Among 13 crystals that contain copper, we seek one whose band gap is 0.9 eV, within 0.1 eV. Calculations with WC in GPAW check the candidates one at a time. A separate method, HSE06, was used earlier to relax the crystal structures. One property is known from the start: the mean atomic mass. The table lists it for every candidate.

```
candidate,structure,mean atomic mass (u)
AlCuSe2,I-42d,62.1
Al2CuAuSe4,I-4,78.8
Y2CuAgO4,P-6m2,51.7
YSc2Cu3O6,C2/m,38.8
AlCuTe2,I-42d,86.4
YCuO2,P6_3/mmc,46.1
Cu2HgSiS4,I-42m,60.5
SrCu2O2,I4_1/amd,49.3
Cu2ZnSnS4,I-4,54.9
Y2ScCu3O6,C2/m,42.5
AlCuTe2,Ama2,86.4
GaCuO2,R-3m,41.3
AlCuTe2,P-4m2,86.4
```

A rule of thumb guides the next pick. In earlier results for crystals that contain copper, those with a higher mean atomic mass mostly have a smaller band gap. We start with SrCu2O2. The result is 1.8 eV. That is too high. So the next crystal should have a higher mean atomic mass. We pick AlCuSe2, with 62.1 u. It gives 0.9 eV. So the search has found its crystal. It took two runs.